The problem is to find the pressure at which the lattice parameter b of AlB7P8 (Imm2) reaches 26.313 Å, within 0.050 Å. Calculations with PBE+D3(BJ) in VASP 6.6.1 are used to answer it. Runs may be carried out at 0, 0.5, 1 and 1.5 GPa, and at no other settings.

We begin at 0.5 GPa, which yields 26.980 Å. As the value found so far is too high and pressure usually shortens the lattice parameters, the search continues with 1.5 GPa. The result at this setting is 26.320 Å. This agrees with the target within the tolerance, and the search concludes.